We look for a crystal with a phonon-limited resistivity at 300 K of 18.20 μΩ cm, within 1.00 μΩ cm. There are 8 crystals that contain yttrium to choose from. Each candidate is calculated on its own, with r2SCAN in the unnamed code.

We already know the Drude plasma energy of every candidate from earlier calculations:

```
candidate    structure  Drude plasma energy (eV)
YZrN2             R-3m                     6.152
YRh2       cubic Laves                     3.701
Y3Zn2Cu         P4/mmm                     3.898
YCu          CsCl type                     5.356
YS           rock salt                     6.891
Y3MgO            Pm-3m                     2.988
YB2             P6/mmm                     5.211
Y3ScO            Pm-3m                     3.541
```

Earlier results for crystals that contain yttrium show a pattern. Those with a higher Drude plasma energy mostly have a lower phonon-limited resistivity at 300 K. This guides our choice.

First we calculate YZrN2. Its phonon-limited resistivity at 300 K is 13.91 μΩ cm. The result is too low. Next comes a crystal with a lower Drude plasma energy. We take YCu (5.356 eV) and get 18.67 μΩ cm. The search ends here, after two runs. This is the crystal we looked for.